### A search of films with (100) faces for a given work function

Given 12 films with (100) faces, we look for one whose work function equals 4.496 eV within 0.070 eV, calculating candidates one by one with PBEsol in VASP. Earlier calculations give the following values of mean nearest-neighbour distance for the candidates.

| candidate | crystal structure | film | mean nearest-neighbour distance (Å) |
|---|---|---|---|
| RuAs2(100) | Pnnm | 10.9 Å | 2.3934 |
| In5Bi2Sb3(100) | – | 14 Å, Bi at the surface | 3.0103 |
| Ca2MgZnPd(100) | Imm2 | 8.7 Å | 2.7065 |
| HfSi(100) | Pnma | 3.4 Å | 2.5252 |
| PtSi(100) | Pnma | 11.1 Å | 2.3914 |
| SnPb(100) | Pmma | 11.9 Å | 2.8909 |
| Co3Pd(100) | Imm2 | 5.1 Å | 2.3831 |
| NbFeO4(100) | Cmmm | 6.5 Å | 1.8679 |
| Na2LiTe3(100) | Cmcm | 14.1 Å | 3.0164 |
| TiWSi2Ge2(100) | C2 | 8.3 Å | 2.5280 |
| Ag2PdSn(100) | Pmmn | 4.7 Å | 2.7014 |
| Nb3V(100) | Pmma | 9.6 Å | 2.6221 |

For films with (100) faces, earlier results indicate that the work function is mostly smaller where the mean nearest-neighbour distance is larger. The choice of candidates follows this trend.

For Ca2MgZnPd(100), the first candidate, the calculation gives 3.278 eV. This is too low, so a crystal with a smaller mean nearest-neighbour distance is tried next: Co3Pd(100), whose mean nearest-neighbour distance is 2.3831 Å. It gives 4.545 eV. Since this agrees with the target 4.496 eV, the crystal sought has been found.